Biaxial strain in the (11-20) plane as a handle on the minimum direct gap of AlB3N4 (P3m1)

For AlB3N4 (P3m1), the task is to tune the biaxial strain in the (11-20) plane until the minimum direct gap is 4.59 eV to within 0.03 eV. The calculations were done with PBE in VASP. Only -2, -1, 0, +1 and +2 % are available as settings for the runs, so intermediate values can't be checked directly.

First run: 0 %, giving 4.98 eV.

Too high. With only one point it isn't clear which way to move, so I tried +2 % next and got 4.58 eV.

Good enough, as it's inside the tolerance, and the search ends there.